The search described here concerns the biaxial strain in the (11-20) plane at which the strain normal to the plane of ZnCoTe2 (P3m1) attains -1.32 %, allowing a deviation of 0.10 %. It relies on calculations with PBE, run in VASP. Calculations can be performed only at the following settings: -1.5, -0.75, +0.75 and +1.5 %.

The starting point is +0.75 %, which gives -0.69 %. It is known that a crystal that is stretched in a plane usually gets thinner across it. As the value at this stage is too high, the search proceeds to +1.5 %, which gives -1.38 %.

This agrees with the target within the tolerance, so no further calculation is required. The exact target of -1.32 % would, according to interpolation between the runs, be attained at about +1.435 %.